Problem: which of 14 crystals of space group R-3m that contain palladium has a density of states near the Fermi level of 1.69 states/eV per atom, within 0.06 states/eV per atom? I calculate the density of states near the Fermi level with PBEsol in Quantum ESPRESSO 7.5, one candidate at a time.

The table lists the mean atomic mass, which I already have for all candidates.

```
candidate	mean atomic mass (u)
LiAl2AuPd4	85
TiPdSi4	44
AuPd4	125
LiAl2AgPd4	74
Pd3Pt	129
MgPdO2	41
Co3Pd	71
PdRuSi4	53
Zn4AgPd3	86
PdPt3	173
FePd3	94
Ni3Pd	71
Zr2FePd3	93
LiAl2CuPd4	69
```

Among crystals of space group R-3m that contain palladium, a higher mean atomic mass has mostly gone with a higher density of states near the Fermi level in earlier results, and this guides my choice.

My first choice is PdRuSi4, which gives 0.34 states/eV per atom. Since that falls short, I pick Pd3Pt, with the higher mean atomic mass of 129 u. Its result is 1.97 states/eV per atom. A straight line through the last two results puts the target at a mean atomic mass of about 116 u. Of the crystals left, AuPd4 comes nearest (125 u), and it gives 1.68 states/eV per atom. With this I have found the crystal for the target of 1.69 states/eV per atom after three runs.